Target: a lattice parameter b of 6.839 Å for Zr2HfGeO8 (Amm2), to within 0.002 Å, by varying the pressure. Calculations were done with r2SCAN in VASP 6.6.1. We can carry out calculations at 0, 1.5, 3, 4.5 and 6 GPa, and at no other settings.

The run at 0 GPa comes out at 6.886 Å. So far the result is too high, and pressure usually shortens the lattice parameters. That points to 3 GPa, which gives 6.861 Å. Drawing a straight line through the last two results suggests about 5.6 GPa. The nearest setting we can use is 6 GPa, giving 6.840 Å. Close enough to 6.839 Å, so the search is complete.